For ZrRe2 (P6_3/mmc), the share of Zr replaced by Ti is adjusted until the volume per atom comes to 17.441 Å³, within 0.060 Å³. The volume per atom is calculated with PET-OMat-S in UPET. Runs are available only at 0, 25, 50, 75 and 100 %.

The first run, at 100 %, gives 16.388 Å³. The starting setting was the most extreme one available. Its value fell short of the target. Settings on the far side do not exist, so the search moved the other way. With 75 %, the value is 16.697 Å³. A straight line through the last two results meets the target near 15 %. The run at 25 % gives 17.309 Å³. The step went the right way. It did not reach the target, so 0 % is next. It gives 17.607 Å³. The settings 0 % and 25 % are neighbours. The target of 17.441 Å³ lies between their results. Neither result is within the tolerance. The closer one is 25 %, with 17.309 Å³. A straight line between the two results reaches the target at about 14 %.